**Which value of the biaxial strain in the (0001) plane gives Se (P3_121) the wanted band gap**

We sought the biaxial strain in the (0001) plane at which the band gap of Se (P3_121) reaches 0.35 eV, within 0.02 eV. The band gap was calculated with PW91 in FLEUR. We took the structures from earlier relaxations with PBE+D3(BJ). Only -2.4, -1.6, -0.8 and 0 % are available as settings for the runs.

Starting at -2.4 %, we obtain 0.22 eV. An extreme setting was tried first. It gave a value that was too low, which left settings on one side only. The second run, with -0.8 %, gave 0.38 eV. Between -2.4 % and -0.8 % the result crosses the target, so the next setting is -1.6 %. It gives 0.30 eV. Neither -1.6 % nor -0.8 % gives a result within the tolerance, although the two settings are neighbours and the target of 0.35 eV lies between their results. The best result is 0.38 eV, for -0.8 %. A straight line through both results reaches the target at roughly -1.10 %.